### Matching a target bulk modulus among crystals of space group Cm that contain selenium

Among 11 crystals of space group Cm that contain selenium, which one comes to a bulk modulus of 42.61 GPa, within 0.60 GPa? To find out, PBE calculations are run in the unnamed plane-wave code, one crystal at a time.

Here are the formation energies of all candidates, taken from earlier calculations.

| candidate | formation energy (eV/atom) |
|---|---|
| Sn4Se5S3 | −0.346 |
| Cd6Te3Se2S | −0.531 |
| Cd3TeSeS | −0.561 |
| GePb4Te2Se3 | −0.412 |
| Zn3HgTe2SeS | −0.456 |
| Sn4TeSe2S5 | −0.308 |
| CdPb4Te2Se3 | −0.468 |
| Sn4Te2SeS5 | −0.280 |
| Cd2Hg3Te3Se2 | −0.318 |
| Ge3PbTeSe3 | −0.225 |
| Zn3CdSeS3 | −0.741 |

In previous results for crystals of space group Cm that contain selenium, the bulk modulus is mostly lower when the formation energy is higher. That trend guides which candidate to try. For Cd2Hg3Te3Se2, the first candidate, the result is 37.45 GPa. Since the value lies below the target, we take GePb4Te2Se3, whose formation energy is lower at −0.412 eV/atom. Its result is 31.37 GPa. The calculation for GePb4Te2Se3 moved away from the target. The formation energy does not decide everything, and the search continues from here. Since the value lies below the target, we take Cd3TeSeS, whose formation energy is lower at −0.561 eV/atom. Its result is 42.93 GPa. This crystal is the one that was looked for, so the search stops here.